Sc2GeTe3Se (Imm2): setting the density by changing the pressure

For Sc2GeTe3Se (Imm2), the pressure is changed until the density is 5.33 g/cm³, within 0.01 g/cm³. All runs are done with PBE in VASP 6.6.1. Only the values 0, 0.5, 1 and 1.5 GPa can be sampled in the calculations.

The first run, at 0 GPa, gives 5.24 g/cm³.

The value is too low at this point. We moved to 1 GPa, since pressure raises the density. The new value is 5.35 g/cm³.

The results at 0 GPa and 1 GPa bracket the target. A run at 0.5 GPa, between them, gives 5.30 g/cm³.

The search stops here with no result within the tolerance. The neighbouring settings 0.5 GPa and 1 GPa bracket the target of 5.33 g/cm³. The closer one is 1 GPa, at 5.35 g/cm³. A linear estimate between them puts the target at about 0.80 GPa.